Candidates from films with (001) faces that contain silicon with a required work function

Among 9 films with (001) faces that contain silicon, one with a work function of 4.41 eV (tolerance 0.06 eV) is sought. Candidates are calculated one after the other with PBE in SIESTA 5.4.2.

The table below gives the mean nearest-neighbour distance of the candidates, as obtained in earlier calculations.

\begin{tabular}{lrrr}
\hline
candidate & crystal structure & film & mean nearest-neighbour distance (Å) \\
\hline
CaSi(001) & – & 10 Å, Ca at the surface & 2.75 \\
CoNiSiGe(001) & P2\_1 & 13.8 Å & 2.35 \\
BaSi(001) & Cmcm & 12.5 Å & 2.92 \\
Ni2SiGe(001) & P2\_1/m & 5.8 Å & 2.32 \\
PdSi(001) & Pnma & 9.1 Å & 2.46 \\
NiSi(001) & – & 8 Å, Ni at the surface & 2.29 \\
TiSi2(001) & Cmcm & 7.1 Å & 2.48 \\
TiSi(001) & Pnma & 7.5 Å & 2.47 \\
Ni2PdSi3(001) & – & 8 Å, Pd at the surface & 2.31 \\
\hline
\end{tabular}

Among films with (001) faces that contain silicon, a larger mean nearest-neighbour distance has mostly gone together with a smaller work function in earlier results. The search uses this as a guide.

For CoNiSiGe(001), the first crystal calculated, the result is 4.33 eV. Since the value is too low, the next candidate is Ni2SiGe(001), with a smaller mean nearest-neighbour distance of 2.32 Å. Its result is 4.19 eV. The result for Ni2SiGe(001) moved away from the target, against the rule of thumb. The mean nearest-neighbour distance is evidently not all that counts, and the search continues. To bring the value up, we go to a smaller mean nearest-neighbour distance. The candidate NiSi(001), at 2.29 Å, gives 4.42 eV. This is the crystal that was looked for, so the search ends here.